## How to find the share of Nb replaced by Sb that gives Nb2CN (P-6m2) a wanted lattice parameter c

At which share of Nb replaced by Sb does the lattice parameter c of Nb2CN (P-6m2) reach 5.72 Å, within 0.01 Å? We answer this with calculations using PBEsol in Quantum ESPRESSO. Runs are available at 0, 5.56, 12.5 and 25 % and at no other settings.

We start at 25 % and get 6.18 Å.

The value from the first run, made at the end of the range, is too high. The remaining settings all lie on one side, so 5.56 % comes next. It yields 5.72 Å. This is within the tolerance of the target, so the search ends here after two runs.